We have been determining, by calculation with HSE06@PBE in GPAW, which thickness of a hydrogen-capped film with (110) faces gives SiC (zinc blende) a band gap of 2.76 eV to within 0.06 eV. All calculations start from structures that had previously been relaxed with PBE. The calculations could only be carried out at 4.6, 7.7, 10.8 and 13.9 Å, so the answer has to be read from these settings.

The search opened with a run at 7.7 Å, which gave 3.04 eV.
That was higher than wanted, but one run could not show which way to go, so we probed at 4.6 Å as well and found 3.73 eV.
The direction turned out to be wrong, so the following run went the other way, to 10.8 Å, where we found 2.76 eV.
Since this is within the tolerance, the search was complete.